### Screening of crystals that contain oxygen by effective electron mass

Which of 12 crystals that contain oxygen has an effective electron mass of 1.09 mₑ, within 0.03 mₑ? The effective electron mass is calculated for one candidate at a time, with vdW-DF-cx in SIESTA 5.4.2. Earlier calculations provide the band gap of every candidate. The values are shown below.

| candidate | structure | band gap (eV) |
|---|---|---|
| Hf2SiSnO8 | Pmm2 | 3.4 |
| ZnCdSnO4 | Pmma | 0.3 |
| GeSnO2 | Cmc2_1 | 1.3 |
| LiNbO2 | P6_3/mmc | 1.7 |
| Sc4ZnCdO8 | F-43m | 3.1 |
| Li2BiSbO6 | R3 | 1.2 |
| Mg4SiSnO8 | F-43m | 2.9 |
| H2SeO3 | P1 | 3.8 |
| RbCdHCO3 | P-6m2 | 1.1 |
| TiHgCl2O2 | Pmm2 | 2.0 |
| MgZn2Sn3O6 | P3m1 | 0.4 |
| ZrO2 | P4_2/nmc | 3.9 |

For crystals that contain oxygen, earlier results indicate that the band gap and the effective electron mass mostly rise together. Candidates were therefore chosen on this basis.

The calculation for the first candidate, H2SeO3, yields 1.13 mₑ. A crystal with a smaller band gap is required, as the last value is too high. Hf2SiSnO8, whose band gap is 3.4 eV, yields 1.09 mₑ. The target 1.09 mₑ is thereby met, so this crystal was taken as the one looked for.